The question is which shear strain between [1-100] and [0001] brings the mean nearest-neighbour distance of SiC (P6_3mc) to 1.8742 Å, within 0.0004 Å. Each run uses HSE06 in VASP. Available settings for runs: 0, +1.2, +2.4 and +3.6 %, and none in between.

Run one: 0 %, with 1.8801 Å. The first run used the extreme setting and gave a value that is too high, so only settings on one side remain. The next is +2.4 %, which gives 1.8742 Å. That is close enough to 1.8742 Å, within tolerance, so no further run is made.